At which share of S replaced by Se does the mean nearest-neighbour distance of ZrHf2TeS5 (single layer) reach 2.688 Å? A deviation of 0.006 Å is allowed. The runs use PET-MAD-S 1.6 in UPET. The settings at which a calculation may be performed are restricted to 0, 40, 60, 80 and 100 %.

The first result is 2.651 Å. It comes from the run at 80 %.

The value is below the target. The direction is not yet known. A second run at 100 % gives 2.690 Å.

The result 2.690 Å at 100 % is close enough to 2.688 Å. It took two runs to get there.